## Finding the biaxial strain in the (001) plane at which NbWO5 (Amm2) reaches a given volume per atom

We wish to determine the biaxial strain in the (001) plane for which NbWO5 (Amm2) has a volume per atom of 13.95 Å³, allowing a tolerance of 0.04 Å³. Each trial is a calculation with PBE, carried out in CP2K. Calculations are available only at the following settings: -2.4, -1.2, 0, +1.2 and +2.4 %.

At 0 %, the initial run gives 13.75 Å³.

We know from physics that stretching a crystal usually gives it more volume. With the present value too low, the appropriate next setting is +1.2 %, and the calculation there gives 13.96 Å³. This lies within the tolerance of the target, and the search ends here after two runs.